Progress on finding the share of S replaced by Se that gives Na5InS4 (P2_1/m) the wanted band gap

At what share of S replaced by Se does the band gap of Na5InS4 (P2_1/m) come to 1.71 eV, within 0.03 eV? To answer this, we ran calculations with PBEsol in GPAW at a sequence of settings. Our runs are restricted to 0, 37.5, 50, 87.5 and 100 %, which means any answer must come from among these points.

The first run, at 0 %, gave 1.97 eV.
After the first run, made at an extreme of the range, came out too high, the direction of the search was fixed, and the following run at 37.5 % produced 1.76 eV.
A straight line through the last two runs reaches the target at about 46 %. The nearest available setting is 50 %, and the run there gave 1.69 eV.
Since this is within the tolerance, the search was complete.